The biaxial strain in the (001) plane is sought at which Fe5Ni4Pt3 (Pm) has a strain normal to the plane of −1.93 % within 0.20 %. Each run is an EAM calculation in LAMMPS 22 Jul 2025. Runs can be performed at -2.4, -1.2, +1.2 and +2.4 % and at no other setting.

A first run at +1.2 % yields −1.41 %.
The value so far is too high. Since a crystal that is stretched in a plane usually gets thinner across it, the next setting is +2.4 %, which gives −2.52 %.
No setting meets the tolerance. The target −1.93 % lies between the results for +1.2 % and +2.4 %, but neither is close enough. The nearest is +1.2 %, with −1.41 %. Linear interpolation reaches the target at about +1.8 %.